The task is to pick out, from 11 films with (11-20) faces that contain phosphorus, one that has an ionisation energy of 5.24 eV within 0.03 eV. We calculate the ionisation energy for a single candidate at a time with WC, run in GPAW. The geometry of each crystal was taken from a previous relaxation, which used PBE as its method.

Earlier calculations have already provided the band gap for every candidate, as shown in the table below.

| candidate | crystal structure | film | band gap (eV) |
|---|---|---|---|
| Ga2AsP(11-20) | R3m | 6.0 Å | 0.37 |
| B2PN(11-20) | R3m | 8.7 Å | 0.21 |
| AlGaPN(11-20) | R3m | 3.5 Å | 2.40 |
| In2AsP(11-20) | P3m1 | 6.4 Å | 1.14 |
| In2PN(11-20) | P3m1 | 5.8 Å | 0.54 |
| Ga3SbAsP(11-20) | P3m1 | 4.1 Å | 1.41 |
| GaP(11-20) | wurtzite | 3.9 Å | 1.98 |
| AlBPN(11-20) | P3m1 | 9.5 Å | 1.58 |
| AlGaInP3(11-20) | P3m1 | 6.0 Å | 0.62 |
| AlGaSbP(11-20) | R3m | 8.3 Å | 0.95 |
| GaIn2SbP2(11-20) | P3m1 | 6.4 Å | 0.50 |

Earlier work on films with (11-20) faces that contain phosphorus shows a trend that helps here, since a larger band gap tends to come with a higher ionisation energy. Following this trend, we can pick the next candidate more sensibly.

For AlGaInP3(11-20), the first candidate, the result is 5.51 eV. Since the result is too high, the next candidate should have a smaller band gap. Ga2AsP(11-20), at 0.37 eV, gives 5.24 eV. So this is the crystal we were looking for, with a result close enough to 5.24 eV. The search took two runs.